Finding the biaxial strain in the (001) plane that gives In2CdO4 (spinel) a target mean nearest-neighbour distance

Here we search for the biaxial strain in the (001) plane that brings the mean nearest-neighbour distance of In2CdO4 (spinel) to 2.2148 Å within 0.0007 Å, using PBE in VASP 6.6.1. We can only run the calculation at the following settings: 0, +0.8, +1.6 and +2.4 %.

We start at 0 % and obtain 2.2191 Å.

The first run used a setting at one end of the range, and its value came out too high. That leaves only settings on one side, so the next run uses +0.8 %, which gives 2.2147 Å.

With this, we are within the tolerance of the target, and no further runs are needed.